The question is at which thickness of a film with (010) faces the mean nearest-neighbour distance of PdSi (Pnma) reaches 2.322 Å, within 0.004 Å. Calculations with PBEsol in the unnamed plane-wave code are used to answer it. No settings other than 3.5, 6.9, 10.4 and 13.8 Å can be run.

The search begins at 6.9 Å, which yields 2.372 Å.

Since the value is too high and one run gives no trend, a further run follows at 13.8 Å. It gives 2.401 Å.

The last change took the value further from the target. The setting is moved to the other side, to 3.5 Å. The result is 2.325 Å.

This result is within the tolerance. No further run is needed.